At which biaxial strain in the (0001) plane does the in-plane stress of RbPb2PBr2 (P-6m2) equal 0.5 GPa, within 0.1 GPa? r2SCAN calculations in VASP are used to answer this. Runs are available at -2, -1, +1 and +2 % and at no intermediate or further settings.

The run at -2 % is the first and gives -1.1 GPa.

The result so far is too low. Since more stretching needs more tensile stress, the next run used +1 %, which gave 0.5 GPa.

This is within the tolerance, so the search ends after two runs.